The band gap is to be calculated, candidate by candidate, for 15 crystals of two elements until one matches 1.854 eV within 0.300 eV. All runs use mBJ in VASP. All structures had been relaxed with PBE prior to these calculations. Each candidate's mean atomic mass, known in advance, is given in the table.

| candidate | structure | mean atomic mass (u) |
|---|---|---|
| SiO2 | Cc | 20.03 |
| SrSe | rock salt | 83.30 |
| MgS | wurtzite | 28.18 |
| GaAs | R-3m | 72.32 |
| CdF2 | Pnma | 50.14 |
| NiF2 | rutile | 32.23 |
| SiO2 | P3_121 | 20.03 |
| GaP | wurtzite | 50.35 |
| SnO2 | rutile | 50.24 |
| AlAs | zinc blende | 50.95 |
| CdSe | zinc blende | 95.69 |
| GeSe | rock salt | 75.80 |
| CdTe | wurtzite | 120.00 |
| WO3 | Cmcm | 57.96 |
| GeO2 | C222_1 | 34.88 |

The choice of the next candidate follows a trend seen in earlier results for crystals of two elements: a higher mean atomic mass mostly accompanies a smaller band gap.

First, NiF2 is calculated, yielding 6.349 eV. This is too high, so a crystal with a higher mean atomic mass follows: SrSe, with 83.30 u. It gives 3.167 eV. Drawing a straight line through the last two results suggests a mean atomic mass near 104.37 u. The nearest remaining candidate is CdSe (95.69 u), giving 1.863 eV. No further candidates need to be examined, since this crystal meets the tolerance.